Using PBE in CP2K, runs at several settings of strain along [001] under uniaxial stress are made until the volume per atom of Ag3Pd (I4/mmm) lies within 0.006 Å³ of 17.095 Å³. The setting must be one of -1.5, 0, +1.5 and +3 %, as no other runs are possible.

Starting at 0 %, the result is 17.118 Å³. So far the result is too high, and stretching a crystal usually gives it more volume. This points to −1.5 % as the next setting. It gives 17.092 Å³. That result is close enough to the target of 17.095 Å³, and the search stops after two runs. An interpolation between the runs puts exactly 17.095 Å³ at about −1.33 %.